**Search among crystals that contain nitrogen for a target band gap**

To find which of 14 crystals that contain nitrogen reaches a band gap of 2.4 eV within 0.1 eV, we ran r2SCAN calculations in the unnamed code, one candidate at a time.

Values of volume per atom for all candidates were available from earlier calculations:

| candidate | volume per atom (Å³) |
|---|---|
| Ge3N4 (P6_3/m) | 12.3 |
| Si5CN8 (Pm) | 9.7 |
| YIn3N4 (P3m1) | 16.2 |
| BN (P6_3mc) | 5.9 |
| Ge5CN8 (Pm) | 11.3 |
| Li3N (P6/mmm) | 10.9 |
| Mn3SbN (Pm-3m) | 14.5 |
| GeC2N4 (Pm) | 7.9 |
| GaInN2 (Cm) | 13.4 |
| B4AsN3 (I-42m) | 7.6 |
| Ta2N (CdI2 type) | 13.3 |
| Ga3InN4 (P-4m2) | 12.3 |
| MgIn2N2 (R-3m) | 14.6 |
| YAl3N4 (Imm2) | 11.6 |

Earlier results for crystals that contain nitrogen showed that those with a larger volume per atom mostly have a smaller band gap. This guided the choice of candidates.

First calculated was BN, with a band gap of 6.1 eV. The value was above the target. We moved to a larger volume per atom and took Ta2N (13.3 Å³), which gave 0.0 eV. From a linear estimate through the last two results, the target lay near a volume per atom of 10.4 Å³. Of the candidates left, Li3N came closest with 10.9 Å³. It gave 1.5 eV. A straight line through the last two results put the target at a volume per atom of about 9.5 Å³. The nearest remaining candidate was Si5CN8 (9.7 Å³), which gave 2.4 eV. This crystal met 2.4 eV, which ended the search after four runs.